For LuH2 (fluorite), we look for the share of Lu replaced by Ti that brings the density of states near the Fermi level to 0.221 states/eV per atom, allowing a tolerance of 0.010 states/eV per atom. Each run is a PBE calculation in GPAW. For this question, results are available only for 25, 50, 75 and 100 %.

A first run at 75 % gives a value of 0.428 states/eV per atom.

That lies above the target. To see which direction helps, we add a run at 50 %, and obtain 0.312 states/eV per atom.

If we draw a straight line through the last two results, it meets the target near 30 %. We therefore run at 25 %, the closest available setting, and obtain 0.226 states/eV per atom.

Since this falls within the tolerance, the search ends after three runs.